### Searching crystals of four elements for a wanted formation energy

Using the unnamed code with r2SCAN, candidates from 13 crystals of four elements are calculated one by one until the formation energy matches -2.6281 eV/atom within 0.0900 eV/atom. For each candidate, the mean nearest-neighbour distance was obtained in earlier calculations. The values are collected here.

| candidate | mean nearest-neighbour distance (Å) |
|---|---|
| Ti3Al2WC2 (P3m1) | 2.28 |
| Ti12TlSnPb2 (P-6m2) | 2.91 |
| ZnBeTeSe (P3m1) | 2.35 |
| Cd3Ni2Pt2Sn3 (Pm) | 2.64 |
| Zr3HfNb4N8 (P-6m2) | 2.23 |
| ZnAg2GeTe4 (I-4) | 2.67 |
| Ga2In4As3P3 (Cm) | 2.48 |
| ZnGa2SnN4 (I-42m) | 1.98 |
| SiSn2PbO8 (P2) | 1.90 |
| Ta2Nb2CN (P3m1) | 2.18 |
| Ga2CuPS2 (I-4m2) | 2.31 |
| Ba2CoMoO6 (Fm-3m) | 2.13 |
| Mg2SiGeO6 (R3) | 1.85 |

In earlier results for crystals of four elements, crystals with a larger mean nearest-neighbour distance mostly show a higher formation energy. That is the rule used here to select candidates.

1. The first candidate is Cd3Ni2Pt2Sn3, with a formation energy of -0.2594 eV/atom.
2. With the value above the target, Mg2SiGeO6 is chosen for its smaller mean nearest-neighbour distance of 1.85 Å. It yields -2.6445 eV/atom.

The search among the candidates therefore ends with this crystal, whose result lies within the tolerance.